# Tuning the Fermi velocity of Pt (fcc) by pressure

I searched for the pressure that gave Pt (fcc) a Fermi velocity of 4.363 ×10⁵ m/s within 0.020 ×10⁵ m/s, calculating each setting with r2SCAN in GPAW 26.7.0. Runs were possible at 0, 4, 8 and 16 GPa and at no other settings.

The starting point was 0 GPa, and the run there gave 4.193 ×10⁵ m/s. The result from the first run, made at an end setting, was too low. Because no setting existed past that end, the search could only continue in one direction, and 4 GPa gave 4.278 ×10⁵ m/s. A linear estimate from the previous two points gave about 8.0 GPa. I ran the nearest available setting, 8 GPa, which gave 4.359 ×10⁵ m/s. That matched the target of 4.363 ×10⁵ m/s within the tolerance, so I stopped.